Searching crystals of space group C2/m for a specified mean nearest-neighbour distance

This search looks for a crystal with a mean nearest-neighbour distance of 1.77 Å, within 0.04 Å, among 9 crystals of space group C2/m. Each candidate is calculated separately with PBEsol as implemented in VASP 6.6.1.

The table below gives the known mean atomic mass of every candidate.

```
candidate   mean atomic mass (u)
LaY5Nb2O14                    45
HfMo3N4                       65
In2BiSbSe4                   110
Pb4Te2SeS                    149
NaLi3Cr2O8                    20
Hf2Ti2VN5                     57
CoCu3                         62
ScAl3N4                       23
TiNbRe2                      128
```

Within crystals of space group C2/m, earlier results associate a higher mean atomic mass mostly with a larger mean nearest-neighbour distance, which guides the choice. Starting with In2BiSbSe4, the calculated mean nearest-neighbour distance is 2.95 Å. This is above the target, so a crystal with a lower mean atomic mass is taken next: ScAl3N4, with a mean atomic mass of 23 u. It gives 1.93 Å. The result is too high. The next candidate therefore has a lower mean atomic mass: NaLi3Cr2O8, at 20 u, which gives 1.77 Å. With this result the target of 1.77 Å is met within the tolerance, and the search among the crystals ends here.